Using SIESTA with PBE, we search for the thickness of a film with (110) faces that gives TaAl (P4/mmm) a density of states near the Fermi level of 0.67 states/eV per atom, accepting any result within 0.01 states/eV per atom of this value. Within the present set of calculations, the setting can take only the values 6, 7.9, 9.9 and 11.9 Å, and values in between are not accessible.

A first calculation at 11.9 Å gives a value of 0.57 states/eV per atom. The extreme setting used in the first run produced a value that was too low, which leaves only one side of the range open. The run with 7.9 Å follows and gives 0.64 states/eV per atom. The change moved the value toward the target without reaching it. The next run is therefore made further on, at 6 Å, and yields 0.68 states/eV per atom. The result therefore agrees with the target of 0.67 states/eV per atom within the tolerance, and no further runs are needed.